Among 13 crystals of space group P3m1, a crystal with a density of 5.85 g/cm³, within 0.20 g/cm³, is sought. The candidates are calculated individually with optB88-vdW in VASP 6.6.1.

Known values of mean atomic mass for the candidates are listed in the following table.

| candidate | mean atomic mass (u) |
|---|---|
| MoSi2C3 | 31.36 |
| Al3Ga3SbP5 | 47.23 |
| YScGaN3 | 40.93 |
| SrAlSiH | 35.92 |
| GaIn2As2P | 80.03 |
| SnPb5TeSe5 | 139.76 |
| YScInN3 | 48.45 |
| MnFeNi | 56.49 |
| Ge2BiSbS5 | 70.70 |
| YScAlN3 | 33.81 |
| TiCrC | 37.29 |
| ZrSeS | 67.42 |
| Ga2SbN | 68.80 |

Among crystals of space group P3m1, a higher mean atomic mass has in earlier results mostly gone together with a higher density. The search makes use of this tendency.

YScInN3 is calculated first. Its density is 6.19 g/cm³. The last value being too high, TiCrC follows, with a lower mean atomic mass of 37.29 u. It returns 5.52 g/cm³. On a linear estimate from the last two results, a mean atomic mass of roughly 42.79 u is required. The nearest remaining candidate is YScGaN3, at 40.93 u, which yields 5.71 g/cm³. Since the value is sufficiently close to the target of 5.85 g/cm³, this is the crystal that was being looked for. The search required three runs.